This search covers 10 crystals that contain ruthenium. It looks for a net spin moment per atom of 0.23 μB, within 0.01 μB. Each run is an LDA calculation in VASP 6.6.1 for a single candidate.

Known values of the mean nearest-neighbour distance from earlier calculations are listed for all candidates.

\begin{tabular}{lr}
\hline
candidate & mean nearest-neighbour distance (Å) \\
\hline
AlNi2Ru (Heusler) & 2.478 \\
CoNi4Pt2Ru (Pmmm) & 2.516 \\
EuRu4P12 (Im-3) & 2.334 \\
Sr2ZrRuO6 (I4/m) & 2.092 \\
Ba2NbRuO6 (P4/mmm) & 2.133 \\
SrCaRu2O6 (Imm2) & 2.028 \\
Fe3RuPb4 (R3) & 2.604 \\
Co3RuSi4 (R3) & 2.294 \\
La2InRuO6 (Fm-3m) & 2.131 \\
PtRu7 (P4/mmm) & 2.630 \\
\hline
\end{tabular}

Among crystals that contain ruthenium, a larger mean nearest-neighbour distance mostly goes with a larger net spin moment per atom. Earlier results show this. The search uses it as a guide. The search starts with CoNi4Pt2Ru. The calculated net spin moment per atom is 0.28 μB. The value lies above the target. So the next candidate should have a smaller mean nearest-neighbour distance. AlNi2Ru is chosen, at 2.478 Å. Its result is 0.23 μB. The tolerance is met. This crystal is the result of the search.